Screening films that contain ruthenium for a given net spin moment per atom

Which of 12 films that contain ruthenium has a net spin moment per atom of 0.578 μB, within 0.030 μB? To answer this, I calculated the net spin moment per atom of one candidate after another with LDA in SIESTA. The crystal structures had been relaxed with PBEsol before these calculations.

Each candidate's density of states near the Fermi level was already available from earlier calculations. I list them here.

\begin{tabular}{lrrr}
\hline
candidate & crystal structure & film & DOS within 0.2 eV of the Fermi level (states/eV per atom) \\
\hline
TiTaCoRu(110) & P4mm & 8.6 Å & 0.9 \\
CoRuSiGe(100) & P2\_1 & 4.6 Å & 1.1 \\
AlCoRu(001) & Cmcm & 10.6 Å & 1.3 \\
Co3IrRu2(100) & – & 9 Å, Ir at the surface & 1.5 \\
Co2Ru(100) & – & 9 Å, Co at the surface & 1.4 \\
NiPtRu2(11-20) & P3m1 & 4.0 Å & 1.8 \\
CoRuSi2(001) & P2\_1 & 13.7 Å & 0.6 \\
Co3RhRu2(100) & – & 9 Å, Rh at the surface & 1.5 \\
CoRu(001) & Cmcm & 11.7 Å & 1.5 \\
CoRu3Mo3(11-20) & R3m & 6.7 Å & 1.2 \\
CoRu3(001) & C2/m & 13.7 Å & 1.4 \\
Al2CoRu(110) & P4/mmm & 4.1 Å & 1.4 \\
\hline
\end{tabular}

I picked the next candidate using a trend seen in earlier results for films that contain ruthenium, where those with a higher density of states near the Fermi level mostly also have a larger net spin moment per atom.

Starting with TiTaCoRu(110), I obtain 0.082 μB. Since the result falls short of the target, the next candidate has a higher density of states near the Fermi level. I took Co2Ru(100) (1.4 states/eV per atom) and obtained 0.863 μB. A straight line through the last two results puts the target at a density of states near the Fermi level of about 1.2 states/eV per atom. Of the remaining candidates, CoRu3Mo3(11-20) comes nearest (1.2 states/eV per atom), and it gives 0.097 μB. The last two results, joined by a straight line, point to a density of states near the Fermi level of about 1.3 states/eV per atom. Among those left, AlCoRu(001) is closest, at 1.3 states/eV per atom. It yields 0.567 μB. That is within the tolerance of the target, and I stopped the search at this crystal.